We are looking for a volume per atom of 18.954 Å³, within 0.500 Å³, among 14 crystals of space group P4/nmm. The volume per atom is calculated for one crystal at a time, with PBE in the unnamed code.

The table below gives the mean atomic mass of each candidate, which is known beforehand.

| candidate | mean atomic mass (u) |
|---|---|
| NaEuInHg | 123 |
| MgScBiSb | 100 |
| DyTiSi | 79 |
| CaCdPF | 51 |
| SmSbTe | 133 |
| LaZnSbS | 90 |
| ZrSiS | 50 |
| YCuAs2 | 76 |
| YClO | 47 |
| BaCdPF | 75 |
| TaMoN | 97 |
| ZnGeO2 | 43 |
| KMgP | 31 |
| GaSb | 96 |

This trend holds for crystals of space group P4/nmm in earlier results: a higher mean atomic mass mostly comes with a larger volume per atom. It helps us decide which candidate to try. We start with GaSb, which gives 26.026 Å³. Since the result exceeds the target, the next candidate has a lower mean atomic mass. This is CaCdPF (51 u), which gives 18.881 Å³. This crystal fits the target, and the search is done.